The question here is what biaxial strain in the (010) plane brings the band gap of Lu2TaNbO8 (P2) to 3.71 eV, to within 0.01 eV. Calculations with PBE in the unnamed plane-wave code answer it. For this check, the available settings are -2.4, -1.2, 0, +1.2 and +2.4 %, so the answer has to come from one of those.

Run 1 at +1.2 % comes out at 3.54 eV. That's too low, and one run doesn't show which way to go, so the next is at +2.4 %. It gives 3.48 eV. A straight line through the last two runs reaches the target at about -2.2 %. The nearest available setting is -2.4 %, which gives 3.76 eV. A linear estimate gives about -1.5 %. The closest available setting is -1.2 %, with 3.71 eV. This one is inside the tolerance, and the search ends with four runs.